### Which share of Ca replaced by Li brings Ca (fcc) to the target density of states near the Fermi level?

Using PBE in SIESTA, we look for the share of Ca replaced by Li at which Ca (fcc) has a density of states near the Fermi level of 1.01 states/eV per atom, give or take 0.03 states/eV per atom. The geometries come from an earlier relaxation with PBEsol. The workflow supports runs at 0, 25, 50, 75 and 100 % and at no other settings.

To begin with, we calculate at 50 % and get 0.87 states/eV per atom. We are below the target but do not yet know which way to go, so we also run at 100 %. That gives 0.49 states/eV per atom.

A linear estimate based on the last two runs gives about 32 %. The closest available choice is 25 %, which yields 0.99 states/eV per atom. This meets the target of 1.01 states/eV per atom within the tolerance, so no further runs are needed.

To keep things easy to follow, all runs are collected below in the order they were done.

| share replaced (%) | DOS within 0.4 eV of the Fermi level (states/eV per atom) |
|---|---|
| 50 | 0.87 |
| 100 | 0.49 |
| 25 | 0.99 |